Using HISS in the unnamed code, we search for the strain along [010] under uniaxial stress at which Al2In2P3N (Pmm2) has a mean nearest-neighbour distance of 2.1994 Å, to within 0.0010 Å. Calculations are available only at -3, -1.5, 0, +1.5 and +3 %.

We begin at +3 %, which gives 2.2115 Å. It is known that stretching a crystal usually moves its atoms apart. As the result was too high, the search moved to +1.5 % and obtained 2.2056 Å.

From the last two runs, a linear estimate puts the target at about -0.1 %. The closest available setting is 0 %, which gives 2.1989 Å. With this, the search for 2.1994 Å is complete after three runs.